We seek the biaxial strain in the (0001) plane that brings the maximum atomic spin moment of Hf2CrN3 (P-3m1) to 1.64 μB. The tolerance is 0.02 μB. Calculations use PBE in Quantum ESPRESSO. Calculations are available only at 0, +1.5, +3 and +4.5 %.

The first run, at +3 %, gives 1.78 μB.

This exceeds the target. A single run gives no direction. At +4.5 %, the result is 1.63 μB.

The result lies within the tolerance. The search ends after two runs.

An interpolation between the runs places exactly 1.64 μB at about +4.40 %.